**Finding the strain along [001] under uniaxial stress that gives SiC (zinc blende) a target maximum zone-centre phonon frequency without LO shift**

Which strain along [001] under uniaxial stress gives SiC (zinc blende) a maximum zone-centre phonon frequency without LO shift of 772.51 cm⁻¹, to within 0.60 cm⁻¹? Runs with PBE in GPAW settle the question. Only the settings -1, 0, +1 and +2 % are available for runs.

You start at 0 % and obtain 775.24 cm⁻¹. The value is above the target. A single run gives no direction, so you try +1 % next and get 772.19 cm⁻¹. With this result the search is complete. Between the runs, the value would hit exactly 772.51 cm⁻¹ near +0.90 %.